**Biaxial strain in the (001) plane as a handle on the in-plane stress of Li4VInO6 (Cm)**

We look for the biaxial strain in the (001) plane at which Li4VInO6 (Cm) has an in-plane stress of 0.5 GPa, within 0.1 GPa, using PBE in CP2K. We can run the calculations at -1, -0.5, +0.5 and +1 %, and at no other settings.

The search begins with a run at +1 %, which gives 0.8 GPa. Because more stretching needs more tensile stress, a value that is too high calls for −0.5 % next. This run gives −0.4 GPa. A linear estimate from the last two runs puts the target near +0.62 %. We run at +0.5 %, the closest setting available, and get 0.4 GPa. This meets the target of 0.5 GPa within the tolerance, so no further runs are needed. In total the search took three runs.

For reference, here are all the runs in the order they were carried out.

```
strain (%)	in-plane stress (GPa)
1	0.8
-0.5	-0.4
0.5	0.4
```